We searched for the share of Ba replaced by Cs that brought the distance to the site's neighbours of Ba2Ag2BiP (P-6m2) to 3.6290 Å, within 0.0030 Å, using PBEsol calculations in the unnamed code. Runs were limited to 0, 5.56, 12.5 and 25 %, and the answer was sought among these settings only.

We started at 25 %, which gave 3.9336 Å. The opening run sat at one end of the range of settings, and its result was too high. That left settings on one side only, and the run at 5.56 % that followed gave 3.6222 Å.

Since the target fell between the values at 5.56 % and 25 %, we chose 12.5 %, which lies between them, and obtained 3.6304 Å. With this result inside the tolerance, the search was complete after three runs.

For reference, the runs described above are given below in the order in which they were performed.

| share replaced (%) | mean distance to neighbours (Å) |
|---|---|
| 25 | 3.9336 |
| 5.56 | 3.6222 |
| 12.5 | 3.6304 |